This exercise finds the biaxial strain in the (0001) plane giving In4Sb2AsP (R3m) a volume per atom of 32.05 Å³, within 0.07 Å³. All runs are SevenNet-0 calculations in SevenNet 0.13.0. Only the settings -1, 0, +1 and +2 % are available for runs.

A first run at 0 % returns 32.20 Å³.

It is known that stretching a crystal usually gives it more volume. The value so far is too high, so the next run uses -1 %, with a result of 31.87 Å³.

The target of 32.05 Å³ falls between the results for -1 % and 0 %. These are neighbouring settings, and no setting between them is available. Neither result is close enough. The nearest is 0 %, with 32.20 Å³, and a straight line between the two results reaches the target at roughly -0.5 %.